Among 10 crystals that contain gallium I want to find one with a formation energy of -0.374 eV/atom, within 0.060 eV/atom. The formation energy is computed with LDA in VASP 6.6.1 for one candidate after another. I start from the mean nearest-neighbour distance of the candidates, which is known from earlier calculations:

| candidate | mean nearest-neighbour distance (Å) |
|---|---|
| GaInPt4 (P-6m2) | 2.6028 |
| Mg2Sc2AlGaO8 (Pm) | 1.9264 |
| GaP (R-3m) | 2.2733 |
| Y2ScGaN4 (R-3m) | 2.2585 |
| AlGa2InSb4 (Cm) | 2.6490 |
| LaGa3Au (I-4m2) | 2.6502 |
| TiGa2Ag (P4/mmm) | 2.7436 |
| Ga2FeMoGe2 (P-4m2) | 2.4917 |
| Y3AlGaIn3N8 (Cm) | 2.2255 |
| YSc2GaN4 (P4/mmm) | 2.1090 |

Earlier results tell me that, for crystals that contain gallium, the formation energy mostly follows the mean nearest-neighbour distance. This guides which candidate I try next.

1. To begin, I calculate Mg2Sc2AlGaO8 and obtain a formation energy of -3.298 eV/atom.
2. The value falls short, so I look for a larger mean nearest-neighbour distance and pick TiGa2Ag, at 2.7436 Å. Its result is -0.348 eV/atom.

This is near enough to -0.374 eV/atom, and I take this crystal as the one sought.